I sought the pressure at which the density of In2Ge2O7 (Fd-3m) comes to 7.136 g/cm³ with a tolerance of 0.009 g/cm³, running r2SCAN+D3(BJ) calculations in VASP 6.6.1 at several settings. The available data are limited to the settings 0, 2, 4 and 6 GPa.

A first calculation at 0 GPa yields 7.022 g/cm³.

It is known that pressure raises the density. With the current value too low, this points me towards 4 GPa, where the result is 7.140 g/cm³.

This meets the target of 7.136 g/cm³ within the tolerance, which concludes the search.

An interpolation between the runs puts the setting for exactly 7.136 g/cm³ at roughly 3.86 GPa.